The task is to pick, from 13 crystals of three elements, the one whose minimum direct gap is 1.91 eV within 0.10 eV. We work through the candidates one by one, using PBE in VASP.

Before we start, it helps to look at the formation energy of each candidate, which is known from earlier calculations.

| candidate | formation energy (eV/atom) |
|---|---|
| CaZn3Te4 (Amm2) | -0.61 |
| Si4GeC5 (I-4m2) | -0.13 |
| Mg2SO4 (P2/c) | -1.52 |
| Ag3BiS3 (R3c) | -0.15 |
| NaLiS (P6_3/mmc) | -1.17 |
| LuInO3 (P3m1) | -2.51 |
| Pb6TeSe5 (P3m1) | -0.47 |
| TaVSe5 (Pmn2_1) | -0.41 |
| SiGe3O8 (Cmmm) | -1.85 |
| Ga2InN3 (Imm2) | -0.25 |
| Sc2SO2 (I4/mmm) | -2.88 |
| RbLaO2 (R-3m) | -2.63 |
| In2SiO5 (Pnma) | -2.00 |

A useful pattern from earlier results: among crystals of three elements, a higher formation energy mostly comes with a smaller minimum direct gap. We will use this as a guide.

Our first calculation is for Pb6TeSe5, with a result of 0.91 eV. The result is below the target. Following the rule of thumb, we move to a lower formation energy and choose Mg2SO4 (-1.52 eV/atom), which gives 1.58 eV. If the formation energy and the result were linked by a straight line, the target would sit at about -2.04 eV/atom. We choose In2SiO5, whose formation energy of -2.00 eV/atom is closest, and get 2.10 eV. From a linear estimate through the last two points, the target lay near a formation energy of -1.82 eV/atom. The nearest candidate left was SiGe3O8, with -1.85 eV/atom. Its result was 1.87 eV. We are now close enough to the target of 1.91 eV, and this crystal is the one we wanted.